The task is to find the biaxial strain in the (110) plane at which HfSi2GeO8 (I-4m2) has an effective hole mass of 1.838 mₑ, to within 0.010 mₑ. The calculations use PBEsol in VASP 6.6.1. Only the following settings are available for runs: -1, 0, +1 and +2 %.

A first calculation at 0 % yields 1.958 mₑ. We are above the target and do not yet know in which direction the value falls, so a second run is made at +2 %. It yields 1.835 mₑ. This result is close enough to the target of 1.838 mₑ, and we stop here after two runs. Between the runs, interpolation puts the exact target of 1.838 mₑ at about +1.95 %.